# Reaching a chosen strain normal to the plane in AlGaIn2O6 (Cm) by adjusting biaxial strain in the (001) plane

At which biaxial strain in the (001) plane does the strain normal to the plane of AlGaIn2O6 (Cm) reach -1.824 %, within 0.200 %? To answer this, calculations with PBEsol in VASP are run at several settings. For this question we are restricted to runs at -2, -1, +1 and +2 %.

The search opens with a run at -1 %, and the result is 0.933 %. The result up to this point is too high. It is known that a crystal that is stretched in a plane usually gets thinner across it, so the setting has to be shifted accordingly, and with +2 % the calculation gives -1.697 %. This lies within the tolerance of the target, so the search ends here.